The question is which of 13 crystals of space group I4/mmm that contain oxygen has a bulk modulus of 180.9 GPa, within 6.0 GPa. We calculate the bulk modulus with PBEsol in VASP 6.6.1, one candidate at a time. Each candidate's mean nearest-neighbour distance is already known from earlier calculations, and the table shows them.

| candidate | mean nearest-neighbour distance (Å) |
|---|---|
| Sb2SeO2 | 2.427 |
| Mg6HgO7 | 2.084 |
| Mg3Pb2As2O2 | 2.460 |
| W2S5O | 2.169 |
| Zr2N2O | 2.035 |
| Bi2SO2 | 2.479 |
| Zr2HfO6 | 2.184 |
| Ti2N2O | 1.880 |
| Mg4ZnO5 | 2.101 |
| MgZn2CdO4 | 2.130 |
| InO | 2.196 |
| K2Na2I2O | 2.587 |
| Cs2Rb2Br2O | 2.933 |

The choice is guided by earlier results for crystals of space group I4/mmm that contain oxygen, in which a larger mean nearest-neighbour distance mostly came with a lower bulk modulus.

The first candidate is K2Na2I2O, which gives 17.7 GPa. Since that's too low, we look for a smaller mean nearest-neighbour distance. For Ti2N2O the mean nearest-neighbour distance is 1.880 Å, and the result is 179.4 GPa. This is close enough to the target of 180.9 GPa, so the search can stop with this crystal.